Share of Sr replaced by Mg as a handle on the Poisson's ratio of SrO (rock salt)

At which share of Sr replaced by Mg does the Poisson's ratio of SrO (rock salt) come to 0.228, within 0.002? Calculations with PBEsol+D3(BJ) in SIESTA answer this. The settings that can be run are 0, 25, 50 and 75 %, and nothing in between.

Starting at 75 %, the result is 0.202. Since the starting setting was an extreme one and its result came out too low, the search can only move in one direction. Trying 25 % gives 0.228. The target of 0.228 is now met within the tolerance, and the search is complete.